**Finding a wanted work function among films with (0001) faces**

This search asks which of 14 films with (0001) faces has a work function of 4.018 eV to within 0.070 eV. Candidates are calculated one by one with PBE, using VASP 6.6.1.

For each candidate the mean nearest-neighbour distance is already known from earlier calculations:

```
candidate       crystal structure                     film  mean nearest-neighbour distance (Å)
Sc3Cd(0001)              P6_3/mmc                   13.0 Å                                3.139
GaCu6Sn(0001)                   –   9 Å, Ga at the surface                                2.623
FeCo2(0001)                     –  12 Å, Co at the surface                                2.480
NaMo3S3(0001)              P6_3/m                    6.6 Å                                2.508
LiAg2(0001)                 P-3m1                   20.4 Å                                2.762
Al3In(0001)              P6_3/mmc                    5.1 Å                                2.913
ZnIr2Si2(0001)              P-3m1                   11.0 Å                                2.433
TlMo3Te3(0001)             P6_3/m                   11.5 Å                                2.823
Eu2O3(0001)                 P-3m1                   11.9 Å                                2.344
Co3Ir(0001)              P6_3/mmc                    8.2 Å                                2.484
Ga3Ni2(0001)                P-3m1                   14.8 Å                                2.453
Au(0001)                      hcp                   12.2 Å                                2.922
Nb2Mn(0001)                     –  11 Å, Nb at the surface                                2.638
Lu(0001)                      hcp                   10.9 Å                                3.370
```

In earlier results for films with (0001) faces, a larger mean nearest-neighbour distance usually came with a smaller work function. The search makes use of this. We start with Eu2O3(0001), which gives 5.286 eV. We need a lower value, so we choose Al3In(0001) with its larger mean nearest-neighbour distance of 2.913 Å. It gives 4.022 eV. This crystal is the one we were looking for.